## Search among crystals that contain oxygen for a target density

Which of 12 crystals that contain oxygen has a density of 6.15 g/cm³, within 0.10 g/cm³? The density is calculated with SevenNet-l3i5 in SevenNet, one candidate at a time. The mean atomic mass of each candidate is already known:

| candidate | mean atomic mass (u) |
|---|---|
| V2AlO4 (I4_1/amd) | 28 |
| Mg4Zn2CdO7 (C2/m) | 32 |
| LiGaO2 (P4_12_12) | 27 |
| TeO2 (rutile) | 53 |
| BaLaRu2O6 (Fm-3m) | 57 |
| LaAl2BiO6 (P4_2/mcm) | 50 |
| SrRu2PbO6 (Pmn2_1) | 59 |
| LiBiO3 (R-3) | 53 |
| CaMg2HgO4 (R3m) | 44 |
| ReMoTeO9 (Amm2) | 46 |
| NaLi3C2O6 (C2/m) | 14 |
| ScGa3O6 (Cm) | 35 |

Earlier results for crystals that contain oxygen show that a higher mean atomic mass mostly goes with a higher density. This guides the choice of candidates.

The search starts with NaLi3C2O6, which gives 2.07 g/cm³. The result lies below the target, so LaAl2BiO6 is tried next, as its mean atomic mass is higher (50 u). It gives 7.47 g/cm³. Drawing a straight line through the two most recent results points to a mean atomic mass of roughly 41 u. Among the candidates left, CaMg2HgO4 lies closest, at 44 u, and its calculation returned 6.09 g/cm³. That is close enough to the target, and this crystal is the one looked for.